Calculations with PBE in the unnamed plane-wave code are used to find out at which share of Ga replaced by Al the shear modulus of Ga2O3 (C2/m) equals 79.66 GPa, within 0.90 GPa. Only the following settings are available for runs: 0, 25, 50, 75 and 100 %.

A first calculation at 25 % yields 76.95 GPa. The value is below the target. With only one run we do not yet know the direction, so we try 75 % and obtain 90.96 GPa. Between 25 % and 75 % the value must pass the target. Trying 50 %, we get 81.63 GPa. Between 25 % and 50 %, which are adjacent settings, the result crosses the target of 79.66 GPa. Neither of them is within the tolerance, however. Of the two, 50 % comes closest with 81.63 GPa. Drawing a straight line between the two results, we would expect the target at about 39 %.